**Searching crystals that contain tin for a wanted mean nearest-neighbour distance**

The task is to find, among 9 crystals that contain tin, a crystal with a mean nearest-neighbour distance of 2.02 Å give or take 0.05 Å. We work through the candidates one by one, using r2SCAN in the unnamed code.

The mean atomic mass of the candidates is already available and is listed here.

```
candidate	structure	mean atomic mass (u)
ScPd2Sn	Heusler	94.1
Ag3Sn	Pmmn	110.6
PtSn	NiAs type	156.9
SnTe	rock salt	123.2
SnPb	I-4m2	163.0
SnO2	P4_2/nmc	50.2
Zr2TiSnO8	Pmma	39.8
AuSn	rock salt	157.8
Si6GeSn5N16	P1	37.8
```

Earlier results show that, for crystals that contain tin, the mean nearest-neighbour distance is mostly larger where the mean atomic mass is higher. This is the rule we use to pick candidates. First up is SnPb. Its mean nearest-neighbour distance is 3.15 Å. The value lies above the target, so we turn to SnO2, whose mean atomic mass of 50.2 u is lower. It comes out at 2.02 Å. So this crystal is the one we were searching for, and we can stop here.